A search among films that contain lead for a chosen ionisation energy

My question here is which of 12 films that contain lead reaches an ionisation energy of 7.35 eV, with a tolerance of 0.10 eV. I answered it by calculating candidates one after another with r2SCAN+rVV10 in the unnamed code. For each candidate I already have the band gap from previous calculations, which the following table lists.

```
candidate          crystal structure    film  band gap (eV)
CdPbTe2(11-20)                  R-3m   9.0 Å          0.822
SnPb2Te2Se(10-10)              P-3m1  15.7 Å          0.631
SiGe2Pb3C6(10-10)               P31m   5.2 Å          0.202
SnPbSeS(11-20)                   R3m   6.4 Å          0.412
PbSe(110)                  rock salt  11.0 Å          0.230
PbTe(110)                  rock salt  13.5 Å          1.025
Sn3PbO8(010)                    Cmmm  10.4 Å          0.632
MoPbO4(001)                   I4_1/a   6.2 Å          3.410
Ca2PbO4(010)                    Pbam  19.8 Å          1.988
SnPb2Se3(11-20)                P-3m1   8.5 Å          1.034
K2Ge2Pb2O7(10-10)                P-3  10.0 Å          2.815
Pb5Te3Se2(11-20)                R-3m   4.5 Å          1.521
```

In earlier results for films that contain lead, the band gap and the ionisation energy have mostly risen together, a larger band gap going with a higher ionisation energy. I follow this trend in picking the next candidate. A first calculation, for SiGe2Pb3C6(10-10), gives 4.68 eV. Since the value falls short of the target, the next candidate should have a larger band gap. I chose MoPbO4(001) (3.410 eV) and obtained 7.35 eV. The search is over: this is the crystal that meets the target of 7.35 eV.